### Picking a crystal by volume per atom among crystals that contain bismuth

Among 13 crystals that contain bismuth, I looked for one with a volume per atom of 13.3 Å³, give or take 0.6 Å³. Each candidate was calculated separately with PBEsol in VASP.

Here are the candidates with their known mean atomic mass:

```
candidate          mean atomic mass (u)
InNi3AuBi (P3m1)                 116.14
Lu4Bi3P (Pm-3m)                  169.72
Ba2BiPO6 (Fm-3m)                  61.06
LiIn2BiSeS (Imm2)                 92.77
LuInRh2Bi (I4mm)                 140.92
GdYPt2Bi2 (R3m)                  175.71
KLiBi2O6 (R3)                     56.00
Sc2InBiO6 (Cm)                    50.97
GaTlBi2 (P-4m2)                  173.02
AgAu2Bi (P-6m2)                  177.70
NaBiSeS (I4_1md)                  85.75
BaSr3Hg2Bi4 (Cm)                 163.73
CuAg5Bi2 (Pm)                    127.61
```

What helps here is that, in earlier results for crystals that contain bismuth, a higher mean atomic mass has mostly come with a larger volume per atom. So the mean atomic mass can guide which one to check. The first candidate is BaSr3Hg2Bi4, and its volume per atom comes out at 35.7 Å³. Too high. Moving to a lower mean atomic mass, the next candidate is Sc2InBiO6 (50.97 u), which gives 12.6 Å³. A straight line through the last two results puts the target at a mean atomic mass of about 54.39 u. Of the candidates left, KLiBi2O6 is closest (56.00 u), and it gives 13.7 Å³. It's within the tolerance, so this is the one. Total: three runs.